I wanted to know at which biaxial strain in the (100) plane the volume per atom of W3MoSi8 (Cmmm) reaches 13.643 Å³, within 0.020 Å³. I answered this with calculations using PBE in VASP 6.6.1. My runs can be set up at -0.5, 0, +0.5 and +1 % and nowhere else.

I started at +1 %, which gives 13.883 Å³.

So far the value is too high. Since stretching a crystal usually gives it more volume, I moved to +0.5 %, which gives 13.769 Å³.

Drawing a straight line through the last two points puts the target at about -0.05 %. At 0 %, the closest available setting, the result is 13.655 Å³.

I accepted this value, since it lies within the tolerance, and made no further runs.